We have 9 crystals of space group P-6m2 and want the one whose Debye temperature is 309 K, give or take 10 K. Each candidate is calculated separately with SevenNet-l3i5 in SevenNet 0.13.0. Earlier calculations give the following mean nearest-neighbour distances for the candidates:

| candidate | mean nearest-neighbour distance (Å) |
|---|---|
| Sc2AlGaO6 | 1.96 |
| Ba2Sc2As2C | 2.73 |
| HfWN2 | 2.25 |
| La2HSe2F | 2.65 |
| TiNbAlC | 2.33 |
| TaMoC2 | 2.23 |
| HfNbN2 | 2.25 |
| Mg2Zn2AgAu | 2.74 |
| Sc2GaInO6 | 2.05 |

Looking at earlier results for crystals of space group P-6m2, the ones with a larger mean nearest-neighbour distance mostly show a lower Debye temperature, so the mean nearest-neighbour distance serves as a guide in the choice.

1. First up is TiNbAlC, with a Debye temperature of 498 K.
2. That is too high, so the next candidate should have a larger mean nearest-neighbour distance: La2HSe2F, with 2.65 Å. It gives 305 K.

So this crystal is the one, found after two runs.